We search for the thickness of a film with (11-20) faces that brings the electron affinity of Cd2TeSe (P3m1) to 4.10 eV within 0.04 eV, using PBEsol in GPAW with local orbitals. A prior LDA relaxation fixes the structures used here. We can run calculations only at 4.4, 6.6, 8.8 and 11 Å.

Starting at 4.4 Å, the result is 3.19 eV. The first run takes the outermost setting and undershoots the target. With settings available on one side only, 6.6 Å comes next and produces 3.77 eV. The last step goes the right way but not far enough, so the next run moves on to 8.8 Å. It gives 3.94 eV. We need to go further in the same direction and run 11 Å, which returns 4.07 eV. That result meets the tolerance, and the search ends after four runs.